The aim was to find the share of Cd replaced by Hg at which the band gap of ZnCd3S4 (Amm2) reached 1.098 eV, within 0.050 eV. This was done with PBEsol calculations in GPAW. The calculations were restricted to the settings 0, 33.3, 66.7 and 100 %, and no other values were accessible.

At 100 %, the first run gave 0.000 eV. At the outermost setting the value was too low. This left the settings on one side only, and of these 33.3 % was taken next. It gave 0.641 eV.

The change had been in the right direction but too small, so 0 % was tried next and gave 1.086 eV. That value was close enough to 1.098 eV, and no further runs were made. In total the search took three runs.